Which of the crystals of space group Cmmm has the wanted Fermi velocity

Here is how I searched 10 crystals of space group Cmmm for a Fermi velocity of 7.627 ×10⁵ m/s, within 0.100 ×10⁵ m/s. The runs used PBE in FLEUR, one candidate at a time. All crystal structures come from an earlier relaxation with r2SCAN.

Each candidate's mean atomic mass was already available:

```
candidate  mean atomic mass (u)
ZrSi                      59.65
WMo                      139.90
TiSi                      37.98
TaSi                     104.52
NbSi                      60.50
VSi                       39.51
AlW                      105.41
Ti2AlCu                   46.57
HfSi                     103.29
TaAl                     103.97
```

Earlier results help here. For crystals of space group Cmmm, those with a higher mean atomic mass mostly show a higher Fermi velocity. So the mean atomic mass guides the search.

I started with NbSi, which gave 7.303 ×10⁵ m/s. The result was below the target. So I went to a higher mean atomic mass and chose HfSi (103.29 u). That gave 4.993 ×10⁵ m/s. That didn't follow the rule. The result for HfSi moved away from the target, so more than mean atomic mass matters here. I kept going. Being too low, this pointed to a crystal with a higher mean atomic mass. The choice was WMo, with 139.90 u, and it gave 7.674 ×10⁵ m/s. This one fits, so I stopped here.